At which pressure does the Drude plasma energy of K (bcc) reach 4.532 eV, within 0.030 eV? This section answers the question with PBEsol calculations in the unnamed plane-wave code. Calculations are available at 0, 1, 2 and 3 GPa and at no other settings.

A first calculation at 3 GPa yields 4.754 eV. The first run used a setting at one end of the range, and its value came out too high. Only settings on one side remain, so the next run uses 1 GPa. It gives 4.512 eV. This meets the tolerance, and the search finishes.